This search asks which of 15 films with (100) faces reaches a minimum direct gap of 1.29 eV, within 0.10 eV. We use r2SCAN in the unnamed code and calculate one candidate at a time. The table below lists the mean nearest-neighbour distance for each candidate, taken from earlier calculations.

```
candidate	crystal structure	film	mean nearest-neighbour distance (Å)
Mg5Zn2O7(100)	C2/m	9.4 Å	2.04
MgTaNbO6(100)	P-42_1m	9.5 Å	1.91
SrCaTi2O6(100)	I-42m	5.5 Å	1.95
Al4GaP5(100)	Imm2	5.8 Å	2.34
ThSO(100)	P4/nmm	9.8 Å	2.51
BeCdSn2P4(100)	I-4	5.7 Å	2.29
TaZn2N3(100)	Cmc2_1	4.9 Å	1.92
KAuS(100)	Cmcm	9.4 Å	2.61
ZrHfO4(100)	P2_1	15.3 Å	2.05
Li2ScInO4(100)	I-4m2	8.5 Å	2.09
Ba2HfSe4(100)	I4/mmm	12.8 Å	2.78
CeO2(100)	I4_1/amd	8.5 Å	2.15
SiGeN2O(100)	P2_1	19.1 Å	1.68
CuSbS2(100)	Pnma	6.0 Å	2.36
ThGeO4(100)	I4_1/amd	10.9 Å	1.85
```

To choose among the candidates, we relied on a trend seen in earlier results for films with (100) faces: a larger mean nearest-neighbour distance mostly goes with a smaller minimum direct gap.

We start with ZrHfO4(100). Its minimum direct gap is 4.02 eV. Since we are above the target, we look for a larger mean nearest-neighbour distance. For Ba2HfSe4(100) it is 2.78 Å, and the result is 1.25 eV. That matches the target of 1.29 eV, and so this crystal is the one sought. The search took two runs in total.